Using SevenNet-0 in SevenNet, we calculate the mean nearest-neighbour distance of one candidate after another from 10 crystals that contain tantalum until one comes within 0.0060 Å of 2.1667 Å. The mean atomic mass of each candidate is known already. The values are these:

```
candidate	mean atomic mass (u)
YTaSiGeO8 (I-4m2)	42
TaW2MoC4 (Pmm2)	87
Y3TaO7 (C222_1)	51
Zr2Ta3 (R-3m)	145
Y2TaNbO8 (P1)	48
Sr2ZrTaO6 (I4/m)	54
LaTa3Pb3O12 (R3m)	79
TaC (P6_3/mmc)	96
TaMoCN (P3m1)	76
Ca2TaSbO6 (I4/m)	48
```

Since earlier results for crystals that contain tantalum show the mean nearest-neighbour distance mostly to be larger when the mean atomic mass is higher, the candidates are chosen with this in mind.

We start with Y3TaO7. Its mean nearest-neighbour distance is 2.1128 Å. The result is below the target. We therefore move to a higher mean atomic mass and take Sr2ZrTaO6 (54 u), which gives 2.1684 Å. Since this agrees with 2.1667 Å, the crystal sought has been found, after two runs.